Co4RuSi10 (C2/m): determination of the pressure that yields a target mean nearest-neighbour distance

This section describes a search for the pressure that brings the mean nearest-neighbour distance of Co4RuSi10 (C2/m) to 2.287 Å, with a tolerance of 0.002 Å. All runs use PBE in VASP. The available settings are limited to 0, 2, 4 and 8 GPa, and no runs are possible at other values.

A first calculation at 0 GPa yields 2.306 Å.

The next setting is 4 GPa, since the value so far is too high and pressure usually brings the atoms closer together. The run with 4 GPa returns 2.288 Å.

The search therefore ends, the target of 2.287 Å having been reached within the tolerance after two runs.